# Search among crystals of space group P-3m1 that contain tin for a target mean nearest-neighbour distance

The question was which of 9 crystals of space group P-3m1 that contain tin had a mean nearest-neighbour distance of 2.56 Å, within 0.01 Å. It was answered by optB86b-vdW calculations in VASP 6.6.1, one candidate after another. The table below gives the known mean atomic mass of each candidate.

```
candidate	mean atomic mass (u)
CoCuSn2	90.0
NiPtSn2	122.8
CuPtSn2	124.0
Ge2Sn	88.0
AgPdSn2	112.9
WSnS4	71.8
TiSnS4	49.1
AgPtSn2	135.1
AuPtSn2	157.4
```

The choice of the next candidate was guided by earlier results for crystals of space group P-3m1 that contain tin: in these, a higher mean atomic mass was mostly found together with a larger mean nearest-neighbour distance.

TiSnS4 was taken as the first candidate. Its mean nearest-neighbour distance was 2.51 Å. The value fell short of the target, so the search moved to a higher mean atomic mass, taking WSnS4 (71.8 u). It gave 2.51 Å. Since the value was too low, Ge2Sn was calculated next, as its mean atomic mass of 88.0 u was higher. The result was 2.56 Å. This was the crystal that had been looked for, and the search ended after three runs.